The aim here is to find the strain along [100] under uniaxial stress at which YAl2Ga4InN8 (Pm) has a transverse strain of 0.70 %, to within 0.07 %. The runs were done with PET-MAD-S 1.6 in UPET. Calculations are available only at the following settings: -2.4, -1.2, +1.2 and +2.4 %.

At +2.4 %, the starting point, the result is -0.68 %. The value so far is too low. Since a crystal that is stretched in one direction usually shrinks across it, the next setting to try is +1.2 %, which gives -0.34 %. A straight-line estimate through the last two runs lands at about -2.5 %. Since -2.4 % is the nearest available setting, that was run next, giving 0.70 %. That meets the target within the tolerance, which ends the search after three runs.